I ask at which biaxial strain in the (100) plane the strain normal to the plane of Ti2SiGe (Pmmm) reaches 1.1 %, within 0.2 %, and answer it with PBE calculations in VASP 6.6.1. I can only run calculations at the following settings: -2.4, -1.2, +1.2 and +2.4 %.

The run at +1.2 % comes first and gives -1.0 %. Because a crystal that is stretched in a plane usually gets thinner across it, a value that is too low tells me which side to search. I choose -1.2 % and obtain 1.1 %. This result lies close enough to 1.1 %, and the search ends after two runs.